**Fermi velocity of Al (fcc) as a function of shear strain between [001] and [110]**

For Al (fcc), which shear strain between [001] and [110] gives a Fermi velocity of 14.514 ×10⁵ m/s? Within 0.004 ×10⁵ m/s is close enough. Calculations with TM in VASP will tell. The available settings are 0, +1.12, +2.25 and +3.38 %. No others can be run.

The first run is at 0 %. It gives 14.567 ×10⁵ m/s. Starting at an extreme setting gave a value that was too high. Only one direction is now open. The next run uses +2.25 % and returns 14.511 ×10⁵ m/s. That is close enough to 14.514 ×10⁵ m/s. The search stops after two runs.